# On the biaxial strain in the (001) plane required for a given electron mean free path at 300 K of In (I4/mmm)

For In (I4/mmm), the biaxial strain in the (001) plane is sought at which the electron mean free path at 300 K comes to 8.8 nm, within 0.1 nm. Each run is a calculation with PBEsol in the unnamed code. The set of settings at which calculations were possible is limited to 0, +0.5, +1 and +1.5 %.

The search begins at 0 %, where the value obtained is 9.4 nm. A value that is too high at an extreme setting leaves only one direction open. Accordingly, +0.5 % was examined next, and it gave 9.1 nm. A linear estimate from the last two runs places the target near +1.00 %. The closest setting that can be used is +1 %, and there the value is 8.8 nm. This value meets the target of 8.8 nm within the tolerance, so no further runs are required.